Question: which biaxial strain in the (100) plane gives KMgAs (P4/nmm) a minimum direct gap of 0.86 eV, to within 0.02 eV? Runs with FLEUR MaX-R8.1 at the PBE level settle it. The possible settings are -3, -1.5, 0, +1.5 and +3 %, and no others.

A first calculation at 0 % yields 1.16 eV. This exceeds the target, but a single run cannot show the direction. At +1.5 %, the second run yields 1.00 eV.

A straight line through the last two runs reaches the target near +2.8 %. The nearest available setting, +3 %, gives 0.85 eV. That matches 0.86 eV within tolerance, so the search stops here, after three runs.